# Finding the pressure that gives Mg10GeBi (C2) a chosen density

The question was at which pressure the density of Mg10GeBi (C2) reached 3.432 g/cm³, within 0.020 g/cm³. We answered it with MACE-MPA-0 calculations in MACE. The answer had to come from runs at 0, 1.5, 3 and 4.5 GPa. Those were the only settings allowed.

A first run at 1.5 GPa came out at 3.278 g/cm³. We had a value that was too low. The physics was clear: pressure raises the density. So 3 GPa came next. Its result was 3.375 g/cm³. The linear estimate from the last two runs was about 3.9 GPa. The nearest setting we could use was 4.5 GPa. There the value was 3.465 g/cm³. No setting met the tolerance. The target of 3.432 g/cm³ lay between the results of two neighbouring settings, 3 GPa and 4.5 GPa. Of the two, 4.5 GPa came closer, with 3.465 g/cm³. Joining the two results by a straight line gave about 4.0 GPa for the target.